The task is to find, among 8 crystals that contain nitrogen, a crystal with a minimum optical phonon frequency of 88.41 cm⁻¹, within 7.00 cm⁻¹. Candidates are calculated one at a time with r2SCAN+SOC in the unnamed code.

For every candidate, the mean atomic mass is known in advance, as listed here.

| candidate | structure | mean atomic mass (u) |
|---|---|---|
| Sc3AlN4 | Cmmm | 27.2 |
| AlN | wurtzite | 20.5 |
| InN | wurtzite | 64.4 |
| Sc3GaN4 | Cmmm | 32.6 |
| BN | wurtzite | 12.4 |
| GaN | wurtzite | 41.9 |
| Al4PN3 | P-43m | 22.6 |
| Sc3InN4 | Cmmm | 38.2 |

The choice of candidates follows a trend seen in earlier results for crystals that contain nitrogen, where a higher mean atomic mass mostly goes with a lower minimum optical phonon frequency.

1. Candidate 1 is Sc3AlN4, and the result is 180.01 cm⁻¹.
2. This is above the target, so the next candidate has a higher mean atomic mass: GaN, with a mean atomic mass of 41.9 u. It gives 142.40 cm⁻¹.
3. Drawing a straight line through the two latest results gives a mean atomic mass of roughly 63.0 u. Among the candidates left, InN (64.4 u) is closest and gives 86.79 cm⁻¹.

At 86.79 cm⁻¹, the result for InN meets the target. In total, three runs were made.